Using r2SCAN in GPAW 26.7.0, runs at several settings of the strain along [111] under uniaxial stress are made until the volume per atom of ScBi (rock salt) lies within 0.009 Å³ of 27.179 Å³. Calculations are available only at -0.5, 0, +0.5 and +1 %.

The first run, at 0 %, gives 27.160 Å³.

So far the value is too low. The next setting, +0.5 %, is chosen on the side indicated by the fact that stretching a crystal usually gives it more volume, and it gives 27.205 Å³. None of the available settings gives a result within the tolerance. The target 27.179 Å³ lies between the results of the neighbours 0 % and +0.5 %. The closer one is 0 %, at 27.160 Å³. A linear estimate places the target at about +0.21 %.